This section follows a search among 12 crystals of space group Pmm2 for a minimum optical phonon frequency of 53.88 cm⁻¹, within 3.00 cm⁻¹, in which the candidates are calculated one at a time with MACE-MPA-0 in MACE 0.3.16. The table below gives the bulk modulus of every candidate, taken from earlier calculations.

```
candidate,bulk modulus (GPa)
TaW3C2N2,335
Nb2VWC4,339
Ba10Al10InPb,29
Mn2FeCu4Pt,146
Ta3Nb3Pb2,156
CuAg5Sn2,68
CoAg2Sn,92
SiGe2Pb,49
Fe3CoNi5Pd3,185
GaIn3As3N,64
CaCdAsI,24
ZrHf2VN4,248
```

Earlier results for crystals of space group Pmm2 show that those with a higher bulk modulus mostly have a higher minimum optical phonon frequency as well, and this guides the choice among the candidates.

1. The first candidate is CaCdAsI, whose minimum optical phonon frequency comes out as 15.21 cm⁻¹.
2. The value is below the target, and the next candidate is therefore Fe3CoNi5Pd3, whose bulk modulus of 185 GPa is higher. Its result is 92.74 cm⁻¹.
3. Joining the last two results by a straight line suggests a bulk modulus of about 104 GPa for the target. Among the crystals not yet calculated, CoAg2Sn, with 92 GPa, lies nearest, and its result is 51.78 cm⁻¹.

This is the crystal that was sought, and the search ends here.